The volume per atom of NaLaZr2O6 (P4/mmm) is to reach 12.867 Å³, within 0.050 Å³, by a suitable choice of pressure. Calculations with r2SCAN in the unnamed code find it. The available settings are limited to 0, 4, 8, 12 and 16 GPa.

Run 1, at 12 GPa, gives 13.086 Å³. The value is too high. We know that pressure lowers the volume per atom, so 16 GPa is the setting to try, and it yields 12.855 Å³.

The result meets the target 12.867 Å³ within the tolerance, so no further run is needed. By interpolating between runs, the value 12.867 Å³ itself falls at about 15.79 GPa.